Using r2SCAN in VASP, the strain along [11-20] under uniaxial stress is varied until the uniaxial stress of NaNO3 (R-3c) lies within 0.040 GPa of -0.235 GPa. Only the settings -1, -0.5, +0.5 and +1 % were available for the runs.

At +1 %, the first run yields 0.413 GPa. So far the result is too high, and because more stretching needs more tensile stress, the search moves to +0.5 %. There the calculation gives 0.209 GPa.

A straight line through the last two runs reaches the target at about -0.59 %. The nearest available setting is -0.5 %, which gives -0.223 GPa. With this value inside the tolerance, the search stops after three runs.